Finding the pressure that gives NbAu2 (P6/mmm) a set maximum zone-centre phonon frequency without LO shift

This section looks at the maximum zone-centre phonon frequency without LO shift of NbAu2 (P6/mmm). We look for the pressure where it equals 214 cm⁻¹, within 1 cm⁻¹. All runs use LDA in SIESTA. The runs are limited to 0, 4, 8 and 12 GPa.

We begin with a run at 0 GPa. It gives 191 cm⁻¹. The search started at one end of the range, and the result was too low. That leaves only the settings on one side. I chose 4 GPa for the next run. The result was 198 cm⁻¹. The last two runs give a linear estimate of about 13.1 GPa. The nearest available setting is 12 GPa. It gives 214 cm⁻¹. This result is within the tolerance. The search took three runs in total.